Finding the biaxial strain in the (0001) plane that gives CuPtSn2 (P-3m1) a target Fermi velocity

The goal is the biaxial strain in the (0001) plane that brings the Fermi velocity of CuPtSn2 (P-3m1) to 8.41 ×10⁵ m/s, within 0.06 ×10⁵ m/s. We calculate with PBE in CP2K. We take the crystal structures from relaxations carried out with PBEsol. For this question, the data set offers runs at -1.6, -0.8, 0, +0.8 and +1.6 % and nowhere else.

A first run at 0 % returns 9.08 ×10⁵ m/s. The result exceeds the target. To learn which way to move, we add a run at +1.6 % and get 8.43 ×10⁵ m/s. The result is close enough to the target, and no further run is needed.